## Screening crystals that contain tin by band gap

Problem: which of 11 crystals that contain tin has a band gap of 2.220 eV, within 0.200 eV? The band gap is calculated with r2SCAN in the unnamed code, one candidate at a time.

The formation energy of each candidate is known from earlier calculations:

```
candidate	structure	formation energy (eV/atom)
BeSn2Pb3Te6	C2/m	-0.2824
SiGe6Sn	Pm	0.0621
MgZn2Sn3O6	P3m1	-1.4462
SrSn2PbO6	P4/mmm	-1.9981
Ni5Cu4Pd3Sn4	Pmmm	-0.1285
SrSc2SnO6	R32	-2.9389
Ca2ZrSnO6	Fm-3m	-2.8887
Si3Ge4SnC8	Fmm2	0.1490
Si3SnO8	C2	-2.6121
Ti5SnP6	C2/m	-0.9372
Si3SnC4	P-43m	0.0092
```

Among crystals that contain tin, a higher formation energy has mostly gone with a smaller band gap in earlier results, so the search uses this as a guide.

The search begins with BeSn2Pb3Te6, which gives 0.317 eV. The result lies below the target, so SrSn2PbO6, whose formation energy is lower at −1.9981 eV/atom, is tried. It gives 2.239 eV. That matches the target of 2.220 eV, and the search stops after two runs.